A work function of 4.90 eV, within 0.07 eV, is the target of this search among 11 films that contain selenium. For each candidate, the work function is obtained from a separate PBEsol calculation in VASP. Below, each candidate is listed with its mean nearest-neighbour distance from earlier calculations.

| candidate | crystal structure | film | mean nearest-neighbour distance (Å) |
|---|---|---|---|
| NiSe(10-10) | NiAs type | 12.6 Å | 2.431 |
| PtTeSe(010) | P2_1/m | 9.8 Å | 2.500 |
| CoSe(10-10) | NiAs type | 12.3 Å | 2.362 |
| Ti7Se2S5(11-20) | – | 11 Å, Se at the surface | 2.441 |
| Bi4Te2Se(11-20) | R-3m | 11.0 Å | 2.954 |
| Pb3Te2Se(001) | Immm | 6.7 Å | 3.067 |
| TlAuSe2(100) | I-4m2 | 3.7 Å | 2.549 |
| InAgSe2(11-20) | R-3m | 5.9 Å | 2.694 |
| Cr2SeO3(100) | – | 9 Å, Se at the surface | 1.920 |
| KTiSe2(11-20) | R3m | 5.6 Å | 2.663 |
| Lu3Sn2Se5(110) | – | 10 Å, Sn at the surface | 2.778 |

Among films that contain selenium, earlier results show that the work function is mostly smaller where the mean nearest-neighbour distance is larger. The candidates are chosen with this in mind. For Lu3Sn2Se5(110), the first candidate, the calculated work function is 3.58 eV. This result is below the target, so a crystal with a smaller mean nearest-neighbour distance is taken next: CoSe(10-10), whose mean nearest-neighbour distance is 2.362 Å. It gives 4.92 eV. This is within the tolerance around the target of 4.90 eV, so this crystal is the one sought. The search is ended after two runs.